Target: a transverse strain of -0.302 % ± 0.030 % for Al2Ru (Fddd). The setting varied is strain along [010] under uniaxial stress, and each run is a MACE-MPA-0 calculation in MACE 0.3.16. The available settings are limited to -1.5, -0.75, +0.75 and +1.5 %.

A first calculation at -0.75 % returns 0.151 %. It is known that a crystal that is stretched in one direction usually shrinks across it. As the value at this point was too high, +0.75 % was chosen next and returned -0.144 %.

On a straight-line estimate the target falls at about +1.55 %, so the next run is at the nearest setting, +1.5 %. It gives -0.285 %. As this is close enough to the target of -0.302 %, no further runs were needed.

The table below lists every run described above, in the order in which they were carried out.

```
strain (%)  transverse strain (%)
-0.75                       0.151
0.75                       -0.144
1.5                        -0.285
```